Here we search 12 crystals that contain tungsten for one with a Fermi velocity of 3.89 ×10⁵ m/s, accepting a deviation of 0.10 ×10⁵ m/s. The calculations, made one candidate at a time, use LDA in FLEUR. These calculations start from crystal structures that had been relaxed with r2SCAN. The following table lists the known mean atomic mass of each crystal.

```
candidate,structure,mean atomic mass (u)
WMoN2,Pmm2,76.95
HfWCN,R3m,97.09
RhW,Pmma,143.38
TaWSiC,R3m,101.22
TaNbW2,Pmmm,160.38
AlWCN,P3m1,59.21
CuPtW2,Pmm2,156.58
WMo2,Fmmm,125.25
WMo,Cmmm,139.90
VWPC,R3m,69.44
VWN2,Pmm2,65.70
RhW,P4/mmm,143.38
```

To choose among the candidates, we can draw on earlier results for crystals that contain tungsten. In these, crystals with a higher mean atomic mass mostly have a higher Fermi velocity. A first calculation is made for WMo. The result is 7.57 ×10⁵ m/s. The result exceeds the target. Following the rule of thumb, we move to a lower mean atomic mass and calculate VWN2, whose mean atomic mass is 65.70 u. The result is 3.87 ×10⁵ m/s. This is the crystal we were looking for, and the search ends here after two runs.